Which biaxial strain in the (100) plane gives Mn2HgSn (Pmmm) the maximum atomic spin moment we want

Take Mn2HgSn (Pmmm). Which biaxial strain in the (100) plane gives it a maximum atomic spin moment of 3.567 μB, to within 0.005 μB? We'll find out by running PBE in VASP. We can't pick any setting we like. We can run at 0, +1.5, +3 and +4.5 %, and only there.

At 0 %, the result is 3.463 μB. That's our starting point.
The first run used the extreme setting. Its value came out too low. That leaves one direction. We try +3 % and get 3.525 μB.
Put a straight line through those two points. The target sits at roughly +5.0 %. We run +4.5 %, the nearest setting, and get 3.570 μB.
Close enough to 3.567 μB. We can stop.

To sum up, here are all the runs in the order we made them.

```
strain (%)  max. spin moment of an atom (μB)
0                                      3.463
3                                      3.525
4.5                                    3.570
```